# Mean nearest-neighbour distance of SnSe (Pnma) as a function of number of layers

Question: at which number of layers does the mean nearest-neighbour distance of SnSe (Pnma) reach 2.745 Å, within 0.002 Å? We answer this with rev-vdW-DF2 calculations in VASP. Runs can be done at 1, 2, 3 and 4 layers and nowhere else. Any answer has to come from one of these settings.

At 1 layer, the first calculation gives 2.725 Å. The opening run used one end of the settings. Its value is below what we want. Only the settings on one side can help now. With 2 layers, the result is 2.746 Å. This value is close enough to the target of 2.745 Å. The search took two runs.